At which biaxial strain in the (001) plane does the volume per atom of InPt5P (P4/mmm) reach 15.669 Å³, within 0.020 Å³? To answer this, calculations with PBEsol in GPAW are run at several settings. The settings available for the runs are limited to -1.5, -0.75, 0, +0.75 and +1.5 %.

The search opens with a run at 0 %, and the result is 15.555 Å³. The result up to this point is too low. It is known that stretching a crystal usually gives it more volume, so the setting has to be shifted accordingly, and with +0.75 % the calculation gives 15.680 Å³. That is within the tolerance around the target of 15.669 Å³, which brings the search to an end. An interpolation between the runs places the setting for exactly 15.669 Å³ at about +0.684 %.